## Finding the share of Se replaced by S that gives AlGaIn2Se6 (R3) its target volume per atom

This memo tracks a search: for AlGaIn2Se6 (R3), what share of Se replaced by S brings the volume per atom to 22.3 Å³ within 0.2 Å³? Each run uses r2SCAN in the unnamed code. Keep in mind that the calculations can only be done at 0, 33.3, 50, 83.3 and 100 %.

We start at 0 % and get 23.4 Å³. Too high at the very first setting, which was already at the edge of the range. So the search can only continue on one side, and 33.3 % is the next stop. It returns 22.2 Å³.

That is inside the tolerance, so the search stops here after two runs. For the record, an interpolation between runs puts exactly 22.3 Å³ at about 30.5 %.